The aim is to find the pressure at which the transverse speed of sound of YB2 (P6/mmm) reaches 5.77 km/s within 0.01 km/s. Each run uses PBEsol in VASP 6.6.1. Only the settings 0, 4, 8 and 12 GPa are available for calculation.

Starting at 0 GPa, the result is 5.59 km/s.

A value that is too low at the end of the range leaves only one direction open. This was the case for the first run. The next run used 4 GPa. The calculation gave 5.67 km/s.

From a straight line through the last two results, the target lies at about 9.0 GPa. The next run is at 8 GPa and gives 5.73 km/s.

The last two runs, joined by a straight line, point to about 10.7 GPa. The closest available setting, 12 GPa, gives 5.78 km/s.

This is within the tolerance. The search is complete.